At which strain along [100] under uniaxial stress does LaTaO4 (Cmc2_1) reach a mean nearest-neighbour distance of 2.0276 Å, within 0.0004 Å? This is determined by calculations with r2SCAN in VASP. Runs exist for -3, -1.5, 0, +1.5 and +3 % only. Other settings are not covered.

The search starts at 0 %, which gives 2.0242 Å. +1.5 % is chosen next. The value so far is too low, and stretching a crystal usually moves its atoms apart. The run with +1.5 % gives 2.0264 Å. Fitting a straight line to the last two results puts the target near +2.3 %. The run at +3 %, the closest available setting, gives 2.0285 Å. The target 2.0276 Å is bracketed but not met. The results for +1.5 % and +3 %, two neighbouring settings, both miss the tolerance. +3 % is the closer of the two, with 2.0285 Å. A linear fit through both results meets 2.0276 Å at about +2.4 %.

Table of runs, in the order performed:

| strain (%) | mean nearest-neighbour distance (Å) |
|---|---|
| 0 | 2.0242 |
| 1.5 | 2.0264 |
| 3 | 2.0285 |